Finding the pressure that gives Na2O (antifluorite) a chosen lattice thermal conductivity at 300 K

The question was at which pressure the lattice thermal conductivity at 300 K of Na2O (antifluorite) reached 7.8 W/(m K), within 1.0 W/(m K). We answered it with PBEsol calculations in VASP. We could run the calculations at 0, 5, 10 and 15 GPa and at no other settings.

A first run at 10 GPa came out at 20.9 W/(m K). This was too high. With one run only, the direction was unknown. A run at 5 GPa gave 14.1 W/(m K). Fitting a straight line to the last two points gave about 0.4 GPa. At 0 GPa, the nearest available setting, the value was 8.1 W/(m K). This was within the tolerance. The search stopped.